## A target interlayer binding energy among sheets that contain tellurium

Among 11 sheets that contain tellurium, I looked for one with an interlayer binding energy of 0.169 J/m², within 0.007 J/m². I calculated the interlayer binding energy with LDA in CP2K, one candidate at a time. From earlier calculations I already have the layer spacing of every candidate. They are listed here:

```
candidate                             form  layer spacing (Å)
VTe2                  parallel, Te over Te               7.46
InTe                  parallel, Te over In               8.68
Bi2Te3                parallel, Te over Bi              10.48
MoTeSe       turned 180°, Te over a hollow               6.79
TiTeSe                parallel, Se over Se               6.27
TiTe2        parallel, Te over a deeper Te               6.50
MoTe2        turned 180°, Te over a hollow               7.13
Sc2GeTe2Se2        turned 180°, Se over Se              13.63
GaInTe2         parallel, Te over a hollow               8.51
GeBi2Te4              parallel, Te over Te              14.91
BiSbTeSe2          turned 180°, Se over Se              10.65
```

Among sheets that contain tellurium, the earlier calculations mostly pair a larger layer spacing with a lower interlayer binding energy. I applied this rule only to sheets that contain tellurium when choosing the next candidate.

For the first candidate, TiTeSe, I obtained 0.275 J/m². The result was above the target, so the next run was BiSbTeSe2, with its larger layer spacing of 10.65 Å. It gave 0.108 J/m². A straight line through the last two results puts the target at a layer spacing of about 9.05 Å. Of the candidates left, InTe comes nearest with 8.68 Å, and it gave 0.165 J/m². The value is close enough to 0.169 J/m², so this crystal is the one I wanted, found after three runs.